Of 8 crystals that contain chromium, one was sought with a Young's modulus of 85.7 GPa, within 10.0 GPa. The Young's modulus was calculated candidate by candidate, using LDA in CP2K 2026.2.

Known from previous calculations, the mean nearest-neighbour distance of the candidates was as follows.

| candidate | structure | mean nearest-neighbour distance (Å) |
|---|---|---|
| Cr3GaP | Pm-3m | 2.269 |
| CrMoSe4 | P-6m2 | 2.452 |
| Cr3AlN | Pm-3m | 2.029 |
| Cr3GaN | Pm-3m | 2.029 |
| Cr3InN | Pm-3m | 2.080 |
| CrAgTeSe | R3m | 2.607 |
| CrMoS4 | P-6m2 | 2.323 |
| Cr3Ge2 | P-6m2 | 2.293 |

Among crystals that contain chromium, a larger mean nearest-neighbour distance had mostly gone with a lower Young's modulus in earlier results. The search was steered by this.

First candidate: CrMoS4. Its Young's modulus came out as 114.0 GPa. The last result was above the target. Next was CrMoSe4, chosen for its larger mean nearest-neighbour distance of 2.452 Å, and it gave 87.4 GPa. Its result lay within the tolerance, so this was the crystal looked for. The search ended after two runs.